**Finding the isotropic strain that gives MgI2 (CdI2 type) the wanted minimum direct gap**

At which isotropic strain does the minimum direct gap of MgI2 (CdI2 type) reach 3.95 eV, within 0.01 eV? We answered this with calculations using PBEsol in the unnamed code. Calculations are available only at -3, -2.5, -2, -0.5, 0, +0.5, +1, +1.5, +2 and +3 %, so the answer is limited to these settings.

Starting at 0 %, we obtain 3.69 eV. Since the value is too low and one run cannot tell which way to go, we checked -2 % as well and found 3.87 eV. From a straight line through the two latest points, the target should lie at about -2.89 %. The closest setting, -3 %, gives 3.97 eV. Since the results at -3 % and -2 % bracket the target, the next run was at -2.5 %, in between. It gives 3.92 eV. No setting meets the tolerance. The target of 3.95 eV lies between the results at the neighbouring settings -3 % and -2.5 %, but neither is close enough. The nearest is -3 %, with 3.97 eV, and a straight line between the two results reaches the target at about -2.80 %.

The table below lists all runs described above, in the order in which they were made.

```
strain (%),minimum direct gap (eV)
0,3.69
-2,3.87
-3,3.97
-2.5,3.92
```